The target was a band gap of 2.00 eV, within 0.03 eV, for Ga6In2Se5S3 (P3m1), to be reached by choosing the biaxial strain in the (0001) plane. The calculations were done with GLLB-SC in GPAW 26.7.0. Relaxed structures were taken from prior r2SCAN+D3(BJ) calculations. The settings open to the runs were limited to -2.25, -1.5, -0.75 and 0 %.

The first run, at 0 %, gave 1.49 eV. Starting from an extreme setting gave a value that was too low. With every remaining setting on one side, −0.75 % was tried next, and the result was 1.65 eV.

A straight line through the last two runs reached the target at about −2.39 %. The nearest available setting was −2.25 %, which gave 2.01 eV. Since this lay within the tolerance, the search was complete.

The following table records every run described above, in order of execution.

| strain (%) | band gap (eV) |
|---|---|
| 0 | 1.49 |
| −0.75 | 1.65 |
| −2.25 | 2.01 |